The biaxial strain in the (001) plane at which the density of AlBN2 (Pm) reaches 2.82 g/cm³, within 0.01 g/cm³, is determined from rev-vdW-DF2 calculations performed with VASP 6.6.1. Calculations were restricted to -1.2, 0, +1.2 and +2.4 %.

At +2.4 %, a value of 2.77 g/cm³ is obtained.

Because stretching a crystal usually lowers its density and the current value was too low, +1.2 % was chosen for the next run, giving 2.82 g/cm³. The target of 2.82 g/cm³ is thus met within the tolerance, and no further runs were required.